For Ta2SN (Amm2), which strain along [010] under uniaxial stress brings the volume per atom to 13.682 Å³, within 0.010 Å³? We calculate it with PBEsol, using VASP. Any run has to use one of -2.4, -1.2, 0, +1.2 and +2.4 %. Settings in between are not available.

We start at 0 % and get 13.760 Å³. The current value is too high, and stretching a crystal usually gives it more volume. So the next run uses −2.4 %. The result is 13.621 Å³.

The linear estimate from the last two runs is about −1.3 %. The nearest setting we can use is −1.2 %: 13.685 Å³. That lands within the tolerance around the target 13.682 Å³, and we stop.